Question: at which biaxial strain in the (11-20) plane does the shear modulus of LiAlO2 (R-3m) reach 96.3 GPa, within 0.9 GPa? We answer this with PBEsol calculations in Quantum ESPRESSO. Runs are only possible at -0.8, 0, +0.8 and +1.6 %.

Starting point: -0.8 %. This gives 113.1 GPa. Run one sat at the edge of the available settings. The value it gave was too high. So the search can only move one way from here. Next up is 0 %, which gives 107.2 GPa. The last two runs suggest, by a straight line, a setting of about +1.48 %. The closest we can use is +1.6 %. It gives 95.8 GPa. That is within the tolerance of the target. The search ends here.